**Biaxial strain in the (0001) plane and the band gap of Sn4Se3S5 (P3m1)**

At which biaxial strain in the (0001) plane does the band gap of Sn4Se3S5 (P3m1) reach 0.35 eV, within 0.01 eV? Calculations with PBE+D3(BJ) in GPAW 26.7.0 answer this. Only the settings 0, +1, +2 and +3 % are available for runs.

The first run, at 0 %, gives 0.27 eV. The search started from an extreme setting. That run gave a value that was too low. All remaining settings therefore lie on one side. The next choice was +1 %, which gave 0.35 eV. This is close enough to the target of 0.35 eV. The search stops here.